## Which share of Se replaced by S gives Ge3SnSe4 (Pm) the lattice parameter a we want

What share of Se replaced by S puts the lattice parameter a of Ge3SnSe4 (Pm) at 4.37 Å? Within 0.02 Å is good enough. We try settings one by one with rev-vdW-DF2 in VASP. We can't pick any setting we like. We can run at 0, 12.5, 50, 87.5 and 100 %, and only there.

Start with 50 %. It comes out at 4.32 Å.
That's too low. One run doesn't tell us which way to go. So we try 0 % next. It gives 4.41 Å.
The straight line through the last two results reaches the target near 22 %. So next is 12.5 %, the closest we have. That gives 4.40 Å.
Look at 12.5 % and 50 %. They are next to each other, and 4.37 Å lies between their results. But neither is within the tolerance. 12.5 % is closer, with 4.40 Å. If we join the two results with a straight line, we reach 4.37 Å at roughly 27 %.